**Finding the share of Ge replaced by Sn that gives Ge3N4 (P6_3/m) a chosen lattice parameter c**

The goal is a lattice parameter c of 3.438 Å for Ge3N4 (P6_3/m), with a tolerance of 0.020 Å. We vary the share of Ge replaced by Sn and calculate each case with PET-MAD-S 1.6+D3(BJ) in UPET 0.3.1. The choice is restricted. Runs are possible at 0, 33.3, 66.7, 83.3 and 100 %, and not at values in between.

We start at 66.7 %. The result is 3.302 Å. The result is too low, but one point alone does not show the direction. A second run at 100 % gives 3.436 Å. This is within the tolerance of the target, so the search ends after two runs.